**Finding the biaxial strain in the (0001) plane at which BaAl2B2O7 (R32) reaches a target mean nearest-neighbour distance**

Calculations with CHGNet 0.3.0 in the chgnet package were used to determine the biaxial strain in the (0001) plane at which BaAl2B2O7 (R32) attains a mean nearest-neighbour distance of 1.5688 Å, within 0.0010 Å. Within this study, runs can be made at -3, -1.5, 0, +1.5 and +3 % and at no other setting.

Our initial setting of 0 % gives 1.5751 Å. At this stage the result was too high. It is known that stretching a crystal usually moves its atoms apart, so -1.5 % was chosen next, giving 1.5716 Å. Linear estimation from the last two results places the target near -2.7 %, so we ran -3 %, which yields 1.5684 Å. No further settings were tried, as this value falls within the tolerance. The search thus required three runs.